The task is to find which of 15 crystals of three elements has a formation energy of -0.802 eV/atom, within 0.100 eV/atom. Single-candidate runs with PBEsol in VASP 6.6.1 are used.

The following table gives the mean atomic mass, known beforehand, for every candidate.

| candidate | mean atomic mass (u) |
|---|---|
| FeCo6Pt7 (C2/m) | 126.79 |
| LaTiPb4 (P6/mmm) | 169.26 |
| WMoC (P2_12_12) | 97.27 |
| MnAl2Mo3 (P4mm) | 66.13 |
| ZrSnO4 (I4_1/a) | 45.66 |
| HfMoSi (Pnma) | 100.84 |
| LaYGe4 (P6/mmm) | 86.39 |
| Sr3Mn2O7 (I4/mmm) | 40.39 |
| Ag4AsCl (R-3m) | 90.31 |
| GaIn2N3 (Imm2) | 56.90 |
| NiAg2Ru (Heusler) | 93.88 |
| WGeO4 (P4/mmm) | 53.41 |
| Al4Ni3Pt (P4/mmm) | 59.89 |
| AlIn3O6 (R-3) | 46.74 |
| TaNb3P4 (P3m1) | 72.95 |

Earlier results for crystals of three elements show that those with a higher mean atomic mass mostly have a higher formation energy. This guides the choice of candidates.

The search begins with Sr3Mn2O7, for which the calculated formation energy is -2.486 eV/atom. The value is below the target. The next candidate, HfMoSi, has a higher mean atomic mass (100.84 u) and gives -0.752 eV/atom. With a deviation from -0.802 eV/atom inside the tolerance, this crystal is the one sought.